At what biaxial strain in the (001) plane does the volume per atom of KY2CuS4 (Cmcm) reach 21.291 Å³, to within 0.030 Å³? We answer this with calculations using PET-OMAD-S+D3(BJ) in UPET 0.3.1. The set of available settings is limited to -1, -0.5, 0, +0.5 and +1 %.

At 0 %, the first calculation gives 21.007 Å³.

The value so far is too low. Since stretching a crystal usually gives it more volume, the next setting should be +0.5 %, which gives 21.145 Å³.

From a straight line through the two most recent points, the target lies near +1.03 %. At +1 %, the nearest available setting, the result is 21.284 Å³.

This meets the target: at +1 %, the result is 21.284 Å³. The search took three runs.